The task is to find the pressure at which Mn3CoSi4 (R3) has a mean nearest-neighbour distance of 2.2761 Å, to within 0.0010 Å. The calculations use PBE in VASP. Only the following settings are available for runs: 0, 2, 4 and 8 GPa.

The run at 0 GPa comes first and gives 2.2820 Å.
Here pressure usually brings the atoms closer together. With the value so far too high, that places the next run at 4 GPa, and the result there is 2.2710 Å.
Drawing a straight line through the last two results, we expect the target near 2.1 GPa. We run at 2 GPa, the closest setting available, and obtain 2.2764 Å.
The value falls within the tolerance, so no further runs are needed. In all, the search took three runs.

The table below lists every run described above, in the order in which it was carried out.

```
pressure (GPa)	mean nearest-neighbour distance (Å)
0	2.2820
4	2.2710
2	2.2764
```